Among 14 crystals that contain silicon, we looked for a minimum direct gap of 2.0 eV, within 0.1 eV. The minimum direct gap was computed with PW91 in GPAW for one candidate at a time.

The candidates and their mean nearest-neighbour distance, taken from earlier calculations, are given below.

```
candidate     structure  mean nearest-neighbour distance (Å)
HfSiO4             Cmmm                                 1.87
TiPtSi     half-Heusler                                 2.56
Si3N4             I-43d                                 1.76
Si2SnO6            C222                                 1.67
TiSiO4             Cmmm                                 1.84
SnSiO4              I-4                                 1.70
SiGeO4             Cmmm                                 1.83
SnSiO4             Cmmm                                 1.86
ZrSiO4             Cmmm                                 1.87
SiGe               Pmma                                 2.41
SiGeO4              I-4                                 1.67
SiO2              I-42d                                 1.63
TiSi2O6            C222                                 1.66
SnSiO4            F-43m                                 1.68
```

We guided the choice by a trend seen in earlier results for crystals that contain silicon. Those with a larger mean nearest-neighbour distance mostly show a smaller minimum direct gap.

The first calculation, for SiO2, gives 5.8 eV. To lower the result, we chose SiGe, whose mean nearest-neighbour distance is larger (2.41 Å). This gives 0.6 eV. To raise the result, we chose ZrSiO4, whose mean nearest-neighbour distance is smaller (1.87 Å). This gives 1.5 eV. The result falls short of the target. Si3N4, with its smaller mean nearest-neighbour distance of 1.76 Å, gives 4.2 eV. The value is too high. The next candidate, SnSiO4 (Cmmm), has a larger mean nearest-neighbour distance of 1.86 Å and gives 1.9 eV. It is therefore the crystal we were looking for. The search took five runs.